Using RPBE in VASP 6.6.1, I calculate the band gap of 13 crystals of space group P-4m2 one at a time until one reaches 0.65 eV within 0.10 eV. I took the structures from an earlier relaxation with PBEsol. I start from the known mean atomic mass of the candidates, listed here.

| candidate | mean atomic mass (u) |
|---|---|
| ScTaO4 | 48 |
| RbTiCuN2 | 45 |
| In2Cu2SnSb | 100 |
| ZrTiO4 | 34 |
| Si2GeC | 35 |
| Fe3Co2Cu7 | 61 |
| HfPtS4 | 84 |
| KTiCuN2 | 36 |
| Ni2TeSe | 81 |
| NaTiCuN2 | 32 |
| CsTiCuN2 | 54 |
| Cd2TeSe | 108 |
| HfVS4 | 60 |

The choice follows what earlier results show for crystals of space group P-4m2, namely that the band gap tends to fall as the mean atomic mass rises.

First I calculate RbTiCuN2 and get 1.03 eV.

That is too high, so I take a crystal with a higher mean atomic mass next: CsTiCuN2, whose mean atomic mass is 54 u. It gives 0.63 eV.

CsTiCuN2 meets the target with 0.63 eV, after two runs.